The aim is to find the biaxial strain in the (111) plane at which HfTa3C4 (Pm-3m) has a volume per atom of 11.718 Å³, to within 0.020 Å³. Calculations use SevenNet-0 in SevenNet. The setting can take the values 0, +1, +2 and +3 %, and runs at intermediate settings are not possible.

The search begins at 0 %, which gives 11.504 Å³.

So far the result is too low. It is known that stretching a crystal usually gives it more volume. This points to +2 % as the next setting, which yields 11.710 Å³. That meets the target of 11.718 Å³ within the tolerance. The search ends after two runs.